# Finding the biaxial strain in the (001) plane that gives SrTiZnNi2 (Amm2) a chosen density of states near the Fermi level

For SrTiZnNi2 (Amm2), the question is at which biaxial strain in the (001) plane the density of states near the Fermi level reaches 0.761 states/eV per atom, within 0.006 states/eV per atom. Calculations with r2SCAN in GPAW answer it one run at a time. The calculations can only be carried out at a fixed set of settings, namely -2, -1, 0, +1 and +2 %.

A first calculation at -2 % yields 0.711 states/eV per atom.

The first run already used a setting at one end of the available range, and its result came out too low. That leaves only settings on one side to try, so the next run uses 0 %. It gives 0.764 states/eV per atom.

The target of 0.761 states/eV per atom has now been reached closely enough, and the search finishes after two runs.